### Searching crystals that contain indium for a target band gap

The task: find one of 11 crystals that contain indium whose band gap is 0.533 eV, within 0.060 eV. We calculate candidates one by one with WC in GPAW. The crystal structures come from an earlier relaxation with r2SCAN.

The table gives the known mean atomic mass of each candidate.

| candidate | mean atomic mass (u) |
|---|---|
| Al2InAs3 (Imm2) | 65.59 |
| Ga2InBi2P (I-4m2) | 117.20 |
| Al2InSb3 (Imm2) | 89.01 |
| In4SbAsP2 (P-4m2) | 89.74 |
| Al2GaIn2Sb3As2 (Pm) | 86.85 |
| MgHfIn2O6 (P-3m1) | 52.84 |
| Sc3Al2InN6 (Cm) | 32.31 |
| Al2InP3 (Imm2) | 43.62 |
| GaInS3 (R3c) | 56.14 |
| GaIn2AsP2 (Cc) | 72.71 |
| In2TeS (Ima2) | 97.32 |

We draw on earlier results for crystals that contain indium. In these, a higher mean atomic mass mostly means a smaller band gap. That steers the choice.

1. Candidate one is Al2GaIn2Sb3As2. The calculation gives 0.000 eV.
2. The value falls short. We choose Al2InAs3, whose mean atomic mass of 65.59 u is lower. The calculation yields 0.982 eV.
3. The last two results give a linear estimate: a mean atomic mass of about 75.31 u. We take GaIn2AsP2, at 72.71 u, as the nearest remaining candidate. It gives 0.413 eV.

The search ends here without a match. The results so far and the search rule place the wanted mean atomic mass between 65.59 u and 72.71 u. No untried candidate falls in that range. The closest result is that of GaIn2AsP2, with 0.413 eV.